Dependence of the band gap of AlGa3AsP3 (R3m) on biaxial strain in the (0001) plane

This search addresses the biaxial strain in the (0001) plane at which AlGa3AsP3 (R3m) attains a band gap of 0.7 eV (tolerance 0.1 eV), using SIESTA 5.4.2 at the LDA level. All calculations were carried out on structures previously relaxed with PBEsol. No settings other than 0, +1, +2 and +3 % were available for the calculations.

An initial run at 0 % yields 1.4 eV. The value from the first run at an extreme setting was found to be too high, which left settings on one side only. +2 % was taken next and gave 1.0 eV. A linear estimate from the last two runs places the target near +3.5 %, so the closest available setting, +3 %, is used next and yields 0.7 eV. This result is within the tolerance, so the search was concluded.